Using PBEsol in GPAW, candidates among 12 crystals that contain copper are calculated one by one until one has a density within 0.30 g/cm³ of 4.12 g/cm³.

For all candidates, the mean atomic mass is given below:

| candidate | mean atomic mass (u) |
|---|---|
| MgCuAg (Imma) | 65.24 |
| TiCuPt (half-Heusler) | 102.16 |
| CuAuSn2 (P3m1) | 124.48 |
| Cu3Ag3Pt (Cmcm) | 101.33 |
| Cu2ZnSnS4 (I-4) | 54.93 |
| Cu2AuCl3 (P3m1) | 71.74 |
| Nb2CuAg (P4mm) | 89.31 |
| Al2CuAgTe4 (I-4) | 91.97 |
| K2CuSbCl6 (Fm-3m) | 47.62 |
| NaCuB2Te4 (I422) | 77.32 |
| Zn2GaCuS4 (I-42m) | 49.03 |
| Cu2Pd (P-3m1) | 77.84 |

Guide for the choice: in earlier results for crystals that contain copper, the density is mostly higher where the mean atomic mass is higher. Starting with CuAuSn2, the result is 10.14 g/cm³. Since the value is too high, the search moves to a lower mean atomic mass. The choice is NaCuB2Te4 (77.32 u), which gives 6.04 g/cm³. Drawing a straight line through the last two results gives a mean atomic mass of about 55.24 u for the target. Next, then, is Cu2ZnSnS4 (54.93 u), with 4.68 g/cm³. Too high. Next is Zn2GaCuS4, chosen for its lower mean atomic mass of 49.03 u, and it gives 4.31 g/cm³. The search therefore ends here, after four runs, with the crystal that reaches 4.12 g/cm³.